**Finding the biaxial strain in the (001) plane that gives Hf2TiNbN4 (Pmn2_1) its wanted mean nearest-neighbour distance**

This search asks at which biaxial strain in the (001) plane Hf2TiNbN4 (Pmn2_1) reaches a mean nearest-neighbour distance of 2.168 Å, within 0.003 Å. VASP with rSCAN supplies the values. The available runs use -2, -1, 0, +1 and +2 %, and nothing lies in between.

The search begins at −2 %, which gives 2.163 Å. So far the value is too low. We know that stretching a crystal usually moves its atoms apart. This points to 0 % as the next setting, and it yields 2.188 Å.

The target lies between the results at −2 % and 0 %, so the next run is at −1 %, between them. It gives 2.177 Å. No available setting meets the target of 2.168 Å. The neighbouring settings −2 % and −1 % bracket it, yet both miss the tolerance. Of the two, −2 % comes closest at 2.163 Å, and a linear interpolation places the target near −1.6 %.